This search uses PBEsol in VASP to find the pressure at which Si2Ge3Sn (P3m1) reaches a mean nearest-neighbour distance of 2.420 Å within 0.002 Å. Runs were not possible at arbitrary settings. We could use 0, 1, 2 and 3 GPa and no others.

Our first calculation is at 0 GPa. The result is 2.431 Å. The result so far is too high. Since pressure usually brings the atoms closer together, the next setting should lie on the side that corrects this, so we ran 2 GPa, which gave 2.410 Å. Assuming the result changes linearly through the last two runs, the target lies at about 1.0 GPa. Using the nearest possible setting, 1 GPa, we obtain 2.420 Å. The value is within the tolerance, which completes the search after three runs.